## Tuning the lattice parameter a of AlAgS2 (P3m1) by share of S replaced by Se

The aim is to find the share of S replaced by Se at which the lattice parameter a of AlAgS2 (P3m1) reaches 3.529 Å, within 0.003 Å. This is determined by a series of HSE06 calculations in the unnamed plane-wave code. Calculations are available only at the following settings: 0, 5.56, 12.5 and 25 %.

The first run, at 25 %, gives 3.571 Å. The first run lay at the limit of the available settings, and its value is too high. Of the settings left, 5.56 % is taken next. The result is 3.531 Å. The result at 5.56 %, 3.531 Å, is sufficiently close to 3.529 Å. In total, two runs were needed.